## A target maximum gap near the Fermi level among antimony-doped crystals

Goal: among 14 antimony-doped crystals, one with a maximum gap near the Fermi level of 0.691 eV, within 0.040 eV. The maximum gap near the Fermi level is calculated per candidate with r2SCAN in VASP. The following table gives the change in volume per atom of the candidates, taken from earlier calculations.

| candidate | crystal structure | defect | change in volume (%) |
|---|---|---|---|
| Pb6Te5Se | P2/m | Sb-doped, cell of 24 atoms | -0.899 |
| Si2N2O | Cmc2_1 | Sb-doped, cell of 30 atoms | 3.209 |
| Be2SiGeP4 | I-4 | Sb-doped, cell of 32 atoms | 2.576 |
| Al4GaInAs6 | C222 | Sb-doped, cell of 24 atoms | 2.227 |
| Si9Ge | I-4 | Sb-doped, cell of 30 atoms | 1.651 |
| Pb6Te2Se3S | P3m1 | Sb-doped, cell of 36 atoms | -0.278 |
| In3AsP2 | Pmm2 | Sb-doped, cell of 24 atoms | 1.822 |
| Si5SnC6 | Cm | Sb-doped, cell of 24 atoms | 3.672 |
| NaAlTeS | Pmm2 | Sb-doped, cell of 32 atoms | -0.060 |
| CaCd2P2 | P-3m1 | Sb-doped, cell of 30 atoms | 0.191 |
| Si | diamond | Sb-doped, cell of 54 atoms | 0.887 |
| CoAsS | P2_13 | Sb-doped, cell of 24 atoms | 2.009 |
| Si4SnC5 | P3m1 | Sb-doped, cell of 40 atoms | 2.416 |
| Te5Se | C2 | Sb-doped, cell of 36 atoms | -0.938 |

Within antimony-doped crystals, earlier results show that the maximum gap near the Fermi level is mostly larger when the change in volume per atom is larger. Candidates are chosen with this in mind. For Sb-doped CoAsS, the first candidate, the calculation gives 0.999 eV. The value is too high. Sb-doped Si9Ge, with a smaller change in volume per atom of 1.651 %, comes next and gives 0.718 eV. This crystal is the one that was looked for, and the search ends.